At which biaxial strain in the (0001) plane does the strain normal to the plane of Cd5SeS4 (R3m) reach -0.387 %, within 0.090 %? Calculations with r2SCAN in VASP answer this. Calculations are available only at the following settings: -1, -0.5, +0.5 and +1 %.

The first run, at +1 %, gives -0.901 %. The value so far is too low. Since a crystal that is stretched in a plane usually gets thinner across it, the next setting should lie on the side this indicates, so we try -0.5 %. It gives 0.462 %. From a straight line through the two most recent results, the target lies at about +0.43 %. So the next run is at +0.5 %, the nearest available setting. It gives -0.450 %. The search therefore ends after three runs, since the result is within the tolerance.